### Finding the biaxial strain in the (0001) plane at which Zr2Hf3Se7S3 (P3m1) reaches a target band gap

The task is to bring the band gap of Zr2Hf3Se7S3 (P3m1) to 0.75 eV, within 0.02 eV, by changing the biaxial strain in the (0001) plane. Each run is an r2SCAN+D3(BJ)-ATM calculation in the unnamed code. The structures used here come from an earlier relaxation with r2SCAN+D3(BJ). The choice is limited to -1.5, -0.75, 0, +0.75 and +1.5 %. A run at a setting in between is not possible.

We start at 0 %. The result is 0.55 eV. We are below the target. To find the direction, we also run at −1.5 %. This gives 0.33 eV. A linear estimate puts the target at about +1.36 %. We choose the nearest setting, +1.5 %. The run gives 0.76 eV. The result at +1.5 %, 0.76 eV, lies within the tolerance. We stop after three runs.